**The minimum direct gap of B3Sb2P (P3m1) as a function of biaxial strain in the (0001) plane, with a search for a target value**

Using PBE+SOC in GPAW, I searched for the biaxial strain in the (0001) plane that gives B3Sb2P (P3m1) a minimum direct gap of 1.002 eV, within 0.020 eV. I used structures that had been relaxed beforehand with PBEsol. Only the settings -1, 0, +1 and +2 % can be calculated here.

At +1 %, the first result is 0.738 eV. This is below the target, and one run does not show which way to move. A second run at +2 % gives 0.605 eV. Drawing a straight line through the last two results, I expect the target at about -1.0 %. At -1 %, the nearest setting, I get 1.012 eV. With this, the search is done. The result is within the tolerance, and it took three runs.

The following table gives every run from the steps above, listed in the order I ran them.

| strain (%) | minimum direct gap (eV) |
|---|---|
| 1 | 0.738 |
| 2 | 0.605 |
| -1 | 1.012 |